### Crystals that contain iridium: selection by density of states near the Fermi level

Among 11 crystals that contain iridium, a crystal with a density of states near the Fermi level of 0.93 states/eV per atom ± 0.04 states/eV per atom is sought. Candidates are calculated one by one with PBE in FLEUR. Lattice parameters and atomic positions come from an earlier relaxation with r2SCAN.

The mean atomic mass of each candidate is already known:

| candidate | mean atomic mass (u) |
|---|---|
| CaIr2 (cubic Laves) | 141.51 |
| Pt6RhIr (P-6m2) | 183.20 |
| IrRe3 (I4/mmm) | 187.71 |
| IrRuSiGe (P4mm) | 98.50 |
| AgPt2IrMo4 (Pmm2) | 134.26 |
| Cu2Ir (I4/mmm) | 106.44 |
| Ir2B3 (C2/m) | 83.37 |
| AlIr (R-3m) | 109.60 |
| Ti3Ir (Pm-3n) | 83.96 |
| VIrRuGe (P4mm) | 104.22 |
| Al3Cu2Ir (Cmmm) | 66.71 |

Trend for crystals that contain iridium from earlier results: higher mean atomic mass, mostly higher density of states near the Fermi level. The search follows this trend.

The first candidate is AgPt2IrMo4. Its density of states near the Fermi level comes out as 0.69 states/eV per atom. The value is below the target. The next candidate, Pt6RhIr, has a higher mean atomic mass (183.20 u) and gives 1.84 states/eV per atom. The straight line through the two latest results reaches the target near a mean atomic mass of 144.47 u. The nearest candidate left is CaIr2, at 141.51 u, which gives 0.95 states/eV per atom. This is within the tolerance of the target, so this crystal is the one sought.